Finding the right share of Se replaced by Te for a chosen band gap in HfSeS (single layer)

We look for the share of Se replaced by Te that gives HfSeS (single layer) a band gap of 0.17 eV, within 0.02 eV. Each run is a PBEsol calculation in VASP 6.6.1. Runs were possible at a fixed set of settings only. These were 0, 33.3, 50, 83.3 and 100 %.

The search begins at 0 %, with a result of 0.74 eV. The first run sat at one end of the range of settings, and its value was too high. That leaves only settings on one side. The next run uses 50 %. It gives 0.38 eV. Fitting a straight line to the last two runs gives about 79 %. So the next run is at 83.3 %. It gives 0.21 eV. The change helped but fell short. A run further along, at 100 %, gives 0.16 eV. The target is reached at 100 %, where the result is 0.16 eV.